# Finding a target formation energy among crystals of three elements

Goal: a formation energy of −2.40 eV/atom, to within 0.09 eV/atom. The candidates are 16 crystals of three elements. PBE+U calculations in VASP are run for one at a time. For every candidate, the mean atomic mass is known in advance:

\begin{tabular}{lr}
\hline
candidate & mean atomic mass (u) \\
\hline
Gd3In5Ir6 (Immm) & 157 \\
Eu2Ge4Sn3 (Cmce) & 106 \\
ZrMn9O15 (Cm) & 33 \\
Ni2SiO5 (Cmc2\_1) & 28 \\
GdPd3As2 (C2/m) & 104 \\
Ca2Mn3O8 (C2/m) & 29 \\
MnAgF5 (Immm) & 37 \\
LiMnF4 (Pbcn) & 23 \\
Cr7SbO12 (Cm) & 34 \\
Co2SO5 (C2) & 29 \\
EuPd4Bi12 (Im-3) & 181 \\
CrAu2F6 (P4\_2/mnm) & 62 \\
GdNi5Ge (P6\_3/mmc) & 75 \\
K2MnO2 (Ibam) & 33 \\
Cs2CrO3 (Cmce) & 61 \\
Cs3GdCl6 (Fm-3m) & 77 \\
\hline
\end{tabular}

A rule from earlier results applies to crystals of three elements. Those with a higher mean atomic mass mostly have a higher formation energy. So the mean atomic mass guides the choice.

Candidate one is GdNi5Ge. Its calculated formation energy is −0.35 eV/atom. That is too high. So a crystal with a lower mean atomic mass comes next: LiMnF4, whose mean atomic mass is 23 u. It gives −2.94 eV/atom. A straight line through the last two results puts the target at a mean atomic mass of about 34 u. Of those left, Cr7SbO12 comes nearest, at 34 u. It gives −2.11 eV/atom. Above target, so the search turns to a lower mean atomic mass. Ca2Mn3O8 has 29 u and gives −2.43 eV/atom. With −2.43 eV/atom, Ca2Mn3O8 meets the target. In total, four runs were made.